For ZrTiNi2Si4 (Pm), the biaxial strain in the (010) plane is varied until the volume per atom equals 13.17 Å³ within 0.04 Å³. Each run uses LDA in VASP. The settings at which a run can be performed are 0, +1.5, +3 and +4.5 %, and no intermediate values are available.

At +1.5 %, the first calculation yields 13.42 Å³. So far the result is too high. It is known that stretching a crystal usually gives it more volume. The next setting is therefore 0 %, and it yields 13.18 Å³. This is within the tolerance of the target, and the search stops after two runs.